Among 15 crystals of two elements, we look for one with a transverse speed of sound of 2.547 km/s, to within 0.100 km/s. Each candidate is calculated in turn with r2SCAN+D3(BJ), using the unnamed code.

The table below gives the mean nearest-neighbour distance of the candidates, as found in earlier calculations.

| candidate | structure | mean nearest-neighbour distance (Å) |
|---|---|---|
| GaN | wurtzite | 1.94 |
| ZrTe2 | Pa-3 | 2.92 |
| TaP | I4_1md | 2.51 |
| TeSe5 | C2 | 2.43 |
| PtS2 | Pa-3 | 2.40 |
| InAs | zinc blende | 2.63 |
| TaAs | I4_1md | 2.60 |
| PdTe2 | CdI2 type | 2.71 |
| CdSe | wurtzite | 2.64 |
| Lu2O3 | R-3 | 2.17 |
| Y2O3 | P-3m1 | 2.26 |
| AlN | wurtzite | 1.88 |
| TeSe | C2 | 2.61 |
| TiO2 | I4_1/amd | 1.93 |
| ZrSe2 | P2_1/c | 2.67 |

Among crystals of two elements, a larger mean nearest-neighbour distance has mostly gone with a lower transverse speed of sound in earlier results. We use this to decide which candidate to try. We start with TeSe, which gives 1.513 km/s. Too low. The next candidate, PtS2, has a smaller mean nearest-neighbour distance of 2.40 Å and gives 2.509 km/s. So this is the crystal in question, and no further candidates need to be checked.